Which of these 12 crystals that contain carbon reaches a band gap of 0.69 eV, to within 0.08 eV? Candidates were calculated one by one, r2SCAN+D3(BJ) in GPAW.

Each candidate already has a calculated volume per atom from earlier work. These are the values:

| candidate | structure | volume per atom (Å³) |
|---|---|---|
| SiC | Cmmm | 14.377 |
| Si5Ge4C3 | P3m1 | 16.883 |
| SiCN2 | Pmn2_1 | 8.889 |
| TaSbC2 | P6_3mc | 18.298 |
| CaAl2C2 | P-3m1 | 12.842 |
| LiGaC | half-Heusler | 10.143 |
| GeC | Imm2 | 14.947 |
| CO2 | P6_322 | 8.647 |
| SrAl2C2 | P-3m1 | 13.989 |
| Mg3BeC2 | Pn-3m | 11.604 |
| MgBe7C4 | P-43m | 7.520 |
| Li2AlGaC2 | P-4m2 | 9.942 |

The choice is guided by earlier results for crystals that contain carbon, where a larger volume per atom mostly came with a smaller band gap. The calculated band gap of CO2, the first candidate, is 6.23 eV. Since the value is too high, a larger volume per atom is needed. TaSbC2, with 18.298 Å³, gives 0.00 eV. From a straight-line estimate the target should lie at a volume per atom of about 17.229 Å³. Next is Si5Ge4C3 (16.883 Å³), giving 0.00 eV. That is below target. Next is GeC, with a smaller volume per atom of 14.947 Å³. Result: 0.00 eV. Too low. Moving to a smaller volume per atom, I ran CaAl2C2 (volume per atom 12.842 Å³) and got 1.16 eV. A linear estimate through the last two runs gives about 13.695 Å³ in volume per atom. The closest candidate not yet run is SrAl2C2, at 13.989 Å³. It gives 0.74 eV. That is close enough to 0.69 eV to be within the tolerance, so this crystal is the one sought.